Calculations with r2SCAN in VASP were used to determine the biaxial strain in the (100) plane at which Zr5CN4 (C2/m) attains a mean nearest-neighbour distance of 2.2949 Å, within 0.0007 Å. Within this study, runs can be made at 0, +1, +2 and +3 % and at no other setting.

We started at 0 %, which gives 2.2807 Å. At this stage the result was too low. It is known that stretching a crystal usually moves its atoms apart, so +1 % was chosen next, giving 2.2864 Å. That step was correct in direction but too short. At +2 %, further on, the result is 2.2925 Å. Because the previous step did not go far enough, the next run was at +3 %. It gives 2.2950 Å. The result agrees with the target of 2.2949 Å within the tolerance, so the search stopped here.